Finding the biaxial strain in the (100) plane that gives Co4Pd (I4/mmm) a set volume per atom

Find, with PBEsol in Quantum ESPRESSO 7.5, the biaxial strain in the (100) plane that gives Co4Pd (I4/mmm) a volume per atom of 11.26 Å³ within 0.02 Å³. The available settings are -1.5, -0.75, 0, +0.75 and +1.5 %, and no others.

At 0 %: 11.37 Å³.

The value is too high. Since stretching a crystal usually gives it more volume, the next setting is -0.75 %, which gives 11.27 Å³.

This is within the tolerance of the target, so the search ends.